**Finding the strain along [010] under uniaxial stress that gives V2MnCoO7 (C2) the wanted transverse strain**

So, for V2MnCoO7 (C2), we're looking for the strain along [010] under uniaxial stress where the transverse strain comes out at 0.86 %, within 0.09 %. Each run is a PBEsol calculation in Quantum ESPRESSO 7.5. Here the choice is fixed in advance: a run is possible at -3, -1.5, +1.5 and +3 % and at no other setting.

Our first run is at +1.5 %, and it returns −0.45 %. Here is the reasoning. The value is too low, and a crystal that is stretched in one direction usually shrinks across it. Following that, we pick −3 % and get 0.92 %. Close enough to 0.86 %, and the search ends after two runs. If we interpolate between the runs, we'd hit exactly 0.86 % at roughly −2.80 %.